# Search among crystals of space group Cm for a set minimum optical phonon frequency

Goal: among 10 crystals of space group Cm, find one with a minimum optical phonon frequency of 68 cm⁻¹ (tolerance 3 cm⁻¹). Each candidate is calculated separately in UPET 0.3.1 at the PET-MAD-S 1.6 level.

Listed here: volume per atom for every candidate, taken from earlier calculations.

```
candidate   volume per atom (Å³)
AlGa2SbAs2                24.810
Li2CuTeS3I                23.729
Al4As3P                   22.307
Cd4TeS3                   27.579
AlGa2SbN2                 15.291
Zr3Hf3CN5                 11.940
Si3Ge3C                   17.991
Al2WSnO8                  11.817
B4SbAsP2                  13.655
AlGa2SbP2                 22.892
```

Earlier results for crystals of space group Cm show that those with a larger volume per atom mostly have a lower minimum optical phonon frequency. This guides the choice.

Run 1 is B4SbAsP2. Result: 136 cm⁻¹. To bring the value down, AlGa2SbAs2 is chosen (volume per atom 24.810 Å³, larger). Result: 55 cm⁻¹. The last two results, joined by a straight line, point to a volume per atom of about 23.020 Å³. Taking AlGa2SbP2, at 22.892 Å³, gives 79 cm⁻¹. Drawing a straight line through the two latest points gives a volume per atom of roughly 23.771 Å³. Li2CuTeS3I, with 23.729 Å³, is nearest and yields 69 cm⁻¹. That matches. Search done after four runs.